The pressure is sought at which Al2InP3 (P3m1) has a band gap of 1.945 eV (tolerance 0.010 eV). Runs are done with HSE06 in PySCF. Prior to these calculations, all structures had been relaxed with PBE. Runs can only be made at the following settings: 0, 2, 4, 6 and 8 GPa.

The initial calculation is made at 6 GPa and returns 1.807 eV.

Since the value is too low and one run does not show the trend, the next run is at 4 GPa. Result: 1.872 eV.

A straight line through the two latest points meets the target near 1.8 GPa, so 2 GPa is chosen. Result: 1.940 eV.

The search ends here, since the result is close enough to the target. Total: three runs.